Finding a target maximum zone-centre phonon frequency without LO shift among crystals that contain selenium

Which of these 8 crystals that contain selenium reaches a maximum zone-centre phonon frequency without LO shift of 400.0 cm⁻¹ within 5.0 cm⁻¹? Running them in turn with r2SCAN in VASP 6.6.1. Mean nearest-neighbour distance of the candidates, from earlier calculations:

| candidate | mean nearest-neighbour distance (Å) |
|---|---|
| Mg2TeSe (Pmn2_1) | 2.63 |
| ZnSe (zinc blende) | 2.45 |
| HgCdSe2 (R3m) | 2.67 |
| Pd3Se2 (R32) | 2.54 |
| Cd3HgSe2S2 (P3m1) | 2.59 |
| MgHgTeSe (Pmm2) | 2.67 |
| CdCuAgSiSe4 (I-4) | 2.40 |
| SrHfSb2Se2 (P4mm) | 2.87 |

For crystals that contain selenium, a larger mean nearest-neighbour distance mostly goes with a lower maximum zone-centre phonon frequency without LO shift. That is from earlier results. We use it to pick the next candidate.

Run 1 is Mg2TeSe. Its maximum zone-centre phonon frequency without LO shift comes out at 297.1 cm⁻¹. Under target, so smaller mean nearest-neighbour distance next. Candidate ZnSe, mean nearest-neighbour distance 2.45 Å. Result: 204.0 cm⁻¹. ZnSe breaks the trend. Cannot rely on mean nearest-neighbour distance alone. Search goes on. Under target, so smaller mean nearest-neighbour distance next. Candidate CdCuAgSiSe4, mean nearest-neighbour distance 2.40 Å. Result: 401.3 cm⁻¹. That matches the target of 400.0 cm⁻¹. This is the crystal we looked for.